For VSnS4 (Cmmm), the task is to tune the pressure until the lattice parameter b is 8.0400 Å, within 0.0060 Å. Each setting is calculated with PBEsol in VASP. Only the settings 0, 1, 2 and 3 GPa are available for runs.

A first run at 0 GPa yields 8.0577 Å. Our current value was too high. Physics helps here: pressure usually shortens the lattice parameters. That fixes the side of the next setting, 2 GPa, and the run there gave 7.9951 Å. A straight line through the last two runs reaches the target at about 0.6 GPa. The nearest setting available is 1 GPa, and it gives 8.0256 Å. No available setting meets the tolerance. The neighbours 0 GPa and 1 GPa bracket the target of 8.0400 Å, yet both miss it. Of the two, 1 GPa comes closest with 8.0256 Å, and interpolating linearly between them puts the target near 0.6 GPa.